The question here is at which pressure the band gap of CO2 (P6_222) reaches 8.66 eV, within 0.01 eV, and we answer it with HSE06 calculations in VASP. The crystal structures were relaxed beforehand with r2SCAN, and these calculations start from those structures. Keep in mind, though, that runs are possible at 0, 3, 6, 9 and 12 GPa and nowhere in between.

Our opening run at 0 GPa yields 8.56 eV.

An extreme setting was tried first, and its value is too low. The search therefore moves to the remaining side, starting with 3 GPa, which yields 8.67 eV.

That is within the tolerance of the target, so the search stops here.

Interpolated between the runs, the setting for exactly 8.66 eV would be about 2.73 GPa.